A search was made for the biaxial strain in the (111) plane that brought the electronic permittivity of ZnO (rock salt) to 5.62, within 0.01, using calculations with PBE in VASP. No settings other than -2, -1, 0, +1 and +2 % could be used for the runs.

A first calculation was carried out at +2 % and gave 5.71.

Because the opening run sat at an extreme of the range and its result exceeded the target, the search continued from the one side left open. Setting +1 % was tried next and yielded 5.62. As this was within the tolerance, the search stopped at that point.